Finding the shear strain between [001] and [100] that gives TiO2 (rutile) a chosen mean nearest-neighbour distance

To find the shear strain between [001] and [100] for which the mean nearest-neighbour distance of TiO2 (rutile) is 1.941 Å (within 0.001 Å), I ran a series of PBEsol calculations in Quantum ESPRESSO. Only 0, +1.5, +3 and +4.5 % can be used as settings.

Starting at +4.5 %, I obtain 1.929 Å.

The value from the first run, taken at an end of the range, was too low. The settings left to try all lie on the same side of it. Of these, +1.5 % is next, with a result of 1.938 Å.

A linear estimate from the last two points gives about +0.5 %, so I chose the nearest available setting, 0 %. This yields 1.943 Å.

Between the neighbouring settings 0 % and +1.5 % the result crosses the target of 1.941 Å, but neither run falls within the tolerance. Of the two, 0 % is closer, at 1.943 Å. Interpolating linearly, I estimate that the target would be reached at about +0.6 %.